# Biaxial strain in its plane needed for a chosen work function in ZrTiTe4 (single layer)

For ZrTiTe4 (single layer), I need the biaxial strain in its plane that brings the work function to 4.869 eV, within 0.005 eV. The runs use PBEsol in GPAW. Runs are possible at -0.75, 0, +0.75 and +1.5 % only.

The first run, at +0.75 %, gives 4.901 eV. Too high. One run does not show which way to go, so I try 0 %. It gives 4.869 eV. This result is within the tolerance, so no further runs are needed.